This search examines 9 films that contain titanium for a density of states near the Fermi level of 1.40 states/eV per atom, with a tolerance of 0.05 states/eV per atom. Each candidate is calculated individually with PBEsol, using Quantum ESPRESSO 7.5.

Earlier calculations provide the mean nearest-neighbour distance for every candidate, as given in the following table.

```
candidate       crystal structure                     film  mean nearest-neighbour distance (Å)
TiNiSi2(100)                 Pmmn                    3.8 Å                                2.329
TiC(001)                        –  11 Å, Ti at the surface                                2.110
ZrTi4N5(001)                 Immm                   15.2 Å                                2.063
HfTiN2(100)                  C2/m                   13.9 Å                                2.090
TiTa(0001)                      –   9 Å, Ta at the surface                                2.859
Ti2CuAg(110)                 P4mm                    8.9 Å                                2.595
ZrTi2N3(10-10)              P-3m1                    8.0 Å                                2.017
TiCu(001)                  P4/nmm                    5.8 Å                                2.550
HfTiN(100)                 Pmn2_1                    6.2 Å                                2.023
```

Earlier results for films that contain titanium show that those with a larger mean nearest-neighbour distance mostly have a higher density of states near the Fermi level. This guides the choice of candidates.

The first calculation, for TiNiSi2(100), gives 0.75 states/eV per atom.

Since the result is too low, the search moves to a larger mean nearest-neighbour distance. The candidate Ti2CuAg(110), whose mean nearest-neighbour distance is 2.595 Å, gives 0.88 states/eV per atom.

This is too low, so a crystal with a larger mean nearest-neighbour distance is taken next. The choice is TiTa(0001), with a mean nearest-neighbour distance of 2.859 Å, and it gives 1.74 states/eV per atom.

On the basis of the results so far and the rule that guided the search, the wanted crystal should have a mean nearest-neighbour distance between 2.595 Å and 2.859 Å. None of the remaining untried candidates lies in that range, so the search ends here without a match. The closest result was that of TiTa(0001), with 1.74 states/eV per atom.